Among 12 crystals of three elements, one with a volume per atom of 11.0 Å³ (tolerance 0.9 Å³) is sought. Each candidate is calculated separately, MACE-MPA-0 in MACE. Each candidate's mean atomic mass is known in advance, as follows:

| candidate | structure | mean atomic mass (u) |
|---|---|---|
| BaHfN2 | R3m | 85.96 |
| MgNi2O4 | spinel | 29.38 |
| Mn3AlPt4 | Im-3m | 121.51 |
| K4TeSe | R-3m | 60.49 |
| Ba3SeO2 | I4/mmm | 87.16 |
| SrMnSn2 | I4/mmm | 94.99 |
| TaAlCo4 | F-43m | 73.94 |
| RbNbO3 | Amm2 | 45.27 |
| SrCd2Bi2 | P-3m1 | 146.08 |
| Ti2WC3 | I4/mmm | 52.60 |
| SiGe3Sn4 | Pm | 90.10 |
| Ta2Al9W | Fmmm | 65.71 |

Among crystals of three elements, a higher mean atomic mass has mostly gone with a larger volume per atom in earlier results. The search uses this to pick candidates.

TaAlCo4 is calculated first and gives 12.1 Å³. Too high, so a crystal with a lower mean atomic mass is next: K4TeSe (mean atomic mass 60.49 u). It gives 42.5 Å³. The result for K4TeSe moved away from the target, against the rule of thumb. Mean atomic mass is not all that counts. The search continues. To bring the value down, MgNi2O4 is chosen for its lower mean atomic mass (29.38 u). Result: 10.4 Å³. That is within the tolerance around the target of 11.0 Å³, so this crystal is the answer. The search took three runs.